**Finding the biaxial strain in the (001) plane at which Fe5Ni2 (C2/m) reaches a set net spin moment per atom**

Calculations with PBE in VASP determine at which biaxial strain in the (001) plane the net spin moment per atom of Fe5Ni2 (C2/m) reaches 1.984 μB, to within 0.006 μB. No setting other than -2.4, -1.2, 0, +1.2 and +2.4 % can be run.

The first run, at 0 %, gives 2.010 μB. One run cannot show the direction for a value above the target. A run at -2.4 % is added and gives 1.929 μB. By a linear estimate the target lies at about -0.8 %. The run at -1.2 %, the nearest setting, gives 1.983 μB. This is within the tolerance, so the search ends.